The question taken up next concerns LuScAl2O6 (Pmma): which pressure gives it a volume per atom of 9.46 Å³, to within 0.01 Å³? It is settled by calculations with PET-OMAD-S in UPET 0.3.1. Calculations are available at 0, 2, 4 and 6 GPa and at no other settings.

The first run, at 0 GPa, gives 9.75 Å³.

It is known that pressure lowers the volume per atom. Given a value that is too high, the search turns to 2 GPa, where the result is 9.64 Å³.

A linear estimate from the last two results puts the target near 5.3 GPa. The closest setting that can be used is 6 GPa, where the result is 9.46 Å³.

Here the result agrees with the target of 9.46 Å³ to within the tolerance, and the search closes after three runs.